# Identifying a crystal with a specified formation energy among crystals of space group P3m1 that contain nitrogen

Which of 8 crystals of space group P3m1 that contain nitrogen has a formation energy of -1.29 eV/atom, within 0.04 eV/atom? Candidates are calculated one at a time with PBEsol in Quantum ESPRESSO. The following table gives the volume per atom of every candidate. These values come from earlier calculations.

```json
[
  {"candidate": "HfNbCN", "volume per atom (Å³)": 11.23},
  {"candidate": "AlWCN", "volume per atom (Å³)": 11.74},
  {"candidate": "ZrHfAlN3", "volume per atom (Å³)": 10.64},
  {"candidate": "Al3InN4", "volume per atom (Å³)": 11.64},
  {"candidate": "Ta2VCN2", "volume per atom (Å³)": 10.14},
  {"candidate": "TiWN", "volume per atom (Å³)": 11.92},
  {"candidate": "In8P7N", "volume per atom (Å³)": 23.84},
  {"candidate": "AlBAsN", "volume per atom (Å³)": 12.37}
]
```

Earlier results for crystals of space group P3m1 that contain nitrogen show that those with a larger volume per atom mostly have a higher formation energy. This was used to guide the choice.

AlWCN is calculated first. Its formation energy is -0.25 eV/atom. Too high a value calls for a smaller volume per atom. The next candidate, ZrHfAlN3 with 10.64 Å³, gives -1.65 eV/atom. A straight line through the last two results puts the target at a volume per atom of about 10.92 Å³. Of the candidates left, HfNbCN comes nearest, with 11.23 Å³, and it gives -1.20 eV/atom. Based on the results and the rule used to guide the search, the crystal sought should have a volume per atom between 10.64 Å³ and 11.23 Å³. None of the remaining candidates falls within these limits, so the search was stopped. The nearest value came from HfNbCN (-1.20 eV/atom).